## Search among crystals of the Cu3Au type for a given minimum optical phonon frequency

This search goes through 15 crystals of the Cu3Au type, one at a time, until one shows a minimum optical phonon frequency of 80 cm⁻¹ within 5 cm⁻¹. Method: MACE-MPA-0 in MACE.

The candidates, with bulk modulus as known from earlier calculations:

| candidate | bulk modulus (GPa) |
|---|---|
| AuPt3 | 209 |
| ScPt3 | 193 |
| GaNi3 | 167 |
| ScIn3 | 57 |
| Ti3Au | 137 |
| FePd3 | 171 |
| MnNi3 | 191 |
| AgPb3 | 41 |
| LuIn3 | 55 |
| YNi3 | 129 |
| NaBi3 | 42 |
| PdMo3 | 237 |
| Ni3Ge | 189 |
| YZr3 | 74 |
| AgPt3 | 186 |

Among crystals of the Cu3Au type, a higher bulk modulus has mostly gone with a higher minimum optical phonon frequency in earlier results, so that guides which candidate to try. First candidate: ScPt3, with a minimum optical phonon frequency of 110 cm⁻¹. The value lies above the target. A lower bulk modulus is called for, and GaNi3, at 167 GPa, gives 158 cm⁻¹. The result for GaNi3 moved away from the target, against the rule of thumb, so the bulk modulus is not all that counts. The search goes on. Since the value is too high, LuIn3 is tried next for its lower bulk modulus of 55 GPa. It gives 83 cm⁻¹. Close enough to 80 cm⁻¹, so this crystal is the one looked for.